The aim is to find the share of Ca replaced by Sr at which CaGaGeH (P3m1) has a lattice parameter c of 4.6057 Å, to within 0.0100 Å. Calculations use revPBE+D3(BJ) in VASP. The choice of setting is limited to 0, 33.3, 66.7 and 100 %.

A first calculation at 33.3 % yields 4.6899 Å. This lies above the target. A second setting, 66.7 %, is tried to find the direction. The result is 4.7728 Å.

We reverse direction and run at 0 %. The result is 4.6009 Å. That is close enough to 4.6057 Å. No further runs are needed. By interpolation, a value of exactly 4.6057 Å corresponds to about 1.8 %.